### Locating the pressure at which LaPd3B (Pm-3m) attains a given mean nearest-neighbour distance

The task is to find the pressure that brings the mean nearest-neighbour distance of LaPd3B (Pm-3m) to 2.2851 Å within 0.0030 Å. To this end, calculations were performed with PBEsol in VASP. It should be noted that results can be obtained only at 0, 4, 8 and 16 GPa.

The initial run was made at 0 GPa and produced 2.3538 Å. It is established that pressure usually brings the atoms closer together. Given that the value so far is too high, the next setting to examine is 4 GPa, and its result is 2.3335 Å.

On a straight-line estimate through the last two results, the target lies at about 13.5 GPa. The next run was therefore made at 16 GPa, the nearest possible setting, and gave 2.2847 Å. This lies within the tolerance of the target, and the search is concluded after three runs.